**Adjusting the biaxial strain in the (11-20) plane until ZnHgS2 (R3m) has the wanted density**

You want to know what biaxial strain in the (11-20) plane brings the density of ZnHgS2 (R3m) to 6.218 g/cm³, give or take 0.007 g/cm³. I find out with PBEsol in VASP 6.6.1. The available runs cover -2.4, -1.6, -0.8 and 0 %, with nothing in between.

The first result, at 0 %, is 6.170 g/cm³. So far the value comes out too low. I choose -1.6 % next because stretching a crystal usually lowers its density, and it gives 6.268 g/cm³. From the last two runs, a linear estimate gives about -0.78 %. The nearest available setting is -0.8 %, and there I get 6.220 g/cm³. This lies within the tolerance, so I stop the search.